We ask what shear strain between [11-20] and [0001] brings the band gap of InAlSb2 (P3m1) to 1.038 eV, allowing a deviation of 0.006 eV. The answer is sought through calculations with HSE06@PBE in GPAW. All structures had first been relaxed with PBEsol, and the present calculations were carried out on these relaxed structures. The calculations, however, can be carried out only at the settings 0, +1.8, +3.6 and +5.4 %, and the answer must therefore be sought among these values.

We begin at +1.8 %, where the calculation gives 1.074 eV.

The value so far lies above the target, but one run alone does not reveal the direction in which to move, so a second is made at +5.4 %, giving 0.984 eV.

The last two runs, joined by a straight line, suggest that the target is reached at about +3.2 %. We therefore take +3.6 %, the nearest setting, and obtain 1.038 eV.

With this value inside the tolerance, the search comes to an end.